**Ta2O5 (Pmm2): biaxial strain in the (001) plane required for a given band gap**

Task: find the biaxial strain in the (001) plane at which the band gap of Ta2O5 (Pmm2) reaches 2.10 eV, within 0.01 eV. Calculations use PBE in GPAW. Calculations are restricted to the settings -2, -1, 0, +1 and +2 %.

Starting at 0 %, the result is 2.00 eV. The result lies below the target. A second run at +2 % is made to find the direction and yields 1.88 eV.

A straight line through the last two runs reaches the target at about -1.7 %. The nearest available setting, -2 %, gives 2.10 eV. This is within tolerance of the target, and the search ends.